The aim is to find the pressure at which K2TeBrF6 (Fm-3m) has a lattice parameter a of 9.434 Å to within 0.020 Å, using PBEsol in Quantum ESPRESSO. Calculations can only be run at the following settings: 0, 1, 2, 3 and 4 GPa.

A first calculation at 0 GPa yields 9.786 Å.

So far the result is too high, and pressure usually shortens the lattice parameters. That points to 2 GPa, which gives 9.486 Å.

That step went the right way but not far enough, so we moved on to 3 GPa, which gives 9.385 Å.

The target of 9.434 Å is bracketed by 2 GPa and 3 GPa, which sit next to each other among the settings. Neither result is within the tolerance. 3 GPa is the nearer, at 9.385 Å, and a straight line between the two reaches the target at about 2.5 GPa.

Every run mentioned above appears in the table that follows, listed in order of calculation.

```
pressure (GPa)	a (Å)
0	9.786
2	9.486
3	9.385
```